## Finding the strain along [001] under uniaxial stress that gives H4CSN2 (Pnma) the wanted effective hole mass

Here the target is an effective hole mass of 1.490 mₑ for H4CSN2 (Pnma), within 0.008 mₑ, and the quantity we vary is the strain along [001] under uniaxial stress. Calculations are done with r2SCAN in the unnamed code. We did not relax the structures again, since they had already been relaxed with HSE06+D3. Keep in mind that calculations are available only at -1.2, 0, +1.2 and +2.4 %, so the answer has to be one of these settings.

A first run at 0 % gives 1.399 mₑ. The result falls short of the target. A second point is needed to see the trend, and at +2.4 % we find 1.550 mₑ. A linear estimate from the last two points puts the target near +1.4 %. We take the closest setting, +1.2 %, and obtain 1.487 mₑ. That is within the tolerance, which ends the search after three runs.